The question here is at which shear strain between [100] and [010] the mean nearest-neighbour distance of MnFeNiPt (Pmmm) reaches 2.54 Å, within 0.01 Å. We'll answer it with SevenNet-l3i5 calculations in SevenNet. We can only run it at 0, +2.25, +4.5 and +6.75 %, so those are the settings to pick from.

At 0 %, the result is 2.60 Å. Too high on the first try, and that was at the end of the range, so there is nothing further in that direction. We go to +4.5 %, which comes out at 2.54 Å. So we're within the tolerance, and that ends the search.